# Searching crystals of space group C2/m for a wanted formation energy

Target: a formation energy of −3.145 eV/atom, within 0.080 eV/atom, among 13 crystals of space group C2/m. Calculations are SevenNet-0+D3(BJ) in SevenNet, one candidate per run.

Earlier calculations give the following mean nearest-neighbour distances for the candidates:

| candidate | mean nearest-neighbour distance (Å) |
|---|---|
| CuCl2 | 2.2763 |
| GaTe | 2.5481 |
| YCu3Bi2O6 | 1.9512 |
| AlGaCu2O4 | 1.8871 |
| MgZnCl4 | 2.4677 |
| Sn3Se2S4 | 2.6074 |
| Sr2MgTeO6 | 2.0732 |
| TiO2 | 1.8585 |
| Bi4Se3S3 | 2.8140 |
| Sb2S3 | 2.5232 |
| Sc3Al2N5 | 2.1072 |
| YIn2Cu3O6 | 1.9319 |
| Mo2Se3S | 2.4703 |

For crystals of space group C2/m, earlier results suggest that when the mean nearest-neighbour distance is larger, the formation energy is mostly higher as well. That guides my next pick.

Starting with YIn2Cu3O6, I get a formation energy of −1.564 eV/atom. The result is above the target, so I picked TiO2, with a smaller mean nearest-neighbour distance of 1.8585 Å. Result: −3.102 eV/atom. The result for TiO2, −3.102 eV/atom, is close enough to −3.145 eV/atom. That took two runs.